It is to be determined at which strain along [110] under uniaxial stress the isotopically pure lattice thermal conductivity at 300 K of SiC (zinc blende) reaches 525.7 W/(m K), within 6.0 W/(m K). This is answered by calculations with PBEsol in VASP. Runs are restricted to the settings -2.4, -1.2, 0, +1.2 and +2.4 %.

The first run is made at 0 % and gives 542.1 W/(m K). This value is above the target. Since the direction of the required change cannot be inferred from a single run, a second run is made at -2.4 %, which gives 606.1 W/(m K). The direction of the last step was incorrect. A run in the opposite direction, at +1.2 %, gives 526.1 W/(m K). With this result inside the tolerance, the search is complete after three runs.